Which biaxial strain in the (001) plane brings Fe2CoPd (P4/mmm) to the wanted density?

We look for the biaxial strain in the (001) plane at which the density of Fe2CoPd (P4/mmm) reaches 9.30 g/cm³, within 0.01 g/cm³, and answer this with PBE calculations in VASP 6.6.1. We restrict the search to -3.6, -2.4, -1.2 and 0 %, since the setup allows runs at these settings only.

We begin with a run at 0 %, which gives 9.06 g/cm³. The current value is too low, and stretching a crystal usually lowers its density. The next run therefore uses -1.2 % and returns 9.14 g/cm³. Drawing a straight line through the last two results, we expect the target at about -3.6 %. The closest setting we can use is -3.6 %, which gives 9.30 g/cm³. We meet the target of 9.30 g/cm³ at -3.6 %, with 9.30 g/cm³. This takes three runs altogether.